## Finding the share of Cd replaced by Zn at which Cd5SeS4 (Imm2) reaches a target lattice parameter c

In this section I look for the share of Cd replaced by Zn that brings the lattice parameter c of Cd5SeS4 (Imm2) to 5.5116 Å, within 0.0200 Å, with calculations done in VASP at the PBEsol level. Only the settings 0, 20, 60, 80 and 100 % were available for the runs.

Starting at 100 %, the calculation returns 5.4110 Å.

A value below the target was obtained in the first run, which used a setting at one end of the range. The search is therefore continued on the one remaining side, with 80 %. The result is 5.5202 Å.

This value is sufficiently close to the target, and so no further runs were needed.